Sought is the biaxial strain in the (10-10) plane at which Al10WMo (P312) has a strain normal to the plane of −0.53 %, within 0.10 %. Calculations with PBE in VASP are used. Calculations can be carried out only at -2, -1, +1 and +2 %.

The first run, at +2 %, gives −0.95 %. It is known that a crystal that is stretched in a plane usually gets thinner across it. With the current value too low, +1 % was therefore chosen next, and −0.51 % was obtained. Since the target is reached within the tolerance, the search is complete. Interpolation between the runs places exactly −0.53 % at about +1.05 %.